Determination of the biaxial strain in its plane at which MgCl2 (single layer) attains a prescribed mean nearest-neighbour distance

This problem asks for the biaxial strain in its plane that brings the mean nearest-neighbour distance of MgCl2 (single layer) to 2.495 Å, within 0.001 Å. Each run is an r2SCAN calculation in VASP 6.6.1. Only the settings -0.5, 0, +0.5 and +1 % are available for the runs.

The first run, at 0 %, gives 2.500 Å. The current value is too high. It is known that stretching a crystal usually moves its atoms apart, so the search continues with -0.5 %, which yields 2.495 Å. This result is acceptable within the tolerance, which ends the search.